**Steering CdSnO2 (P4/nmm) towards a target lattice parameter c through the pressure**

We set out to find which pressure gives CdSnO2 (P4/nmm) a lattice parameter c of 7.79 Å, within 0.03 Å, by calculating with rev-vdW-DF2 in VASP. The choice is limited, as the calculations can be carried out only at 0, 1, 2 and 3 GPa.

The first run, at 1 GPa, gives 7.85 Å.
Because pressure usually shortens the lattice parameters, a value that is too high points towards 2 GPa. Running that setting yields 7.72 Å.
The search ends without a match. The target of 7.79 Å lies between the results for 1 GPa and 2 GPa, which are neighbouring settings, but neither comes within the tolerance. The closer of the two is 1 GPa, at 7.85 Å, and a straight line between the two results would reach the target at about 1.5 GPa.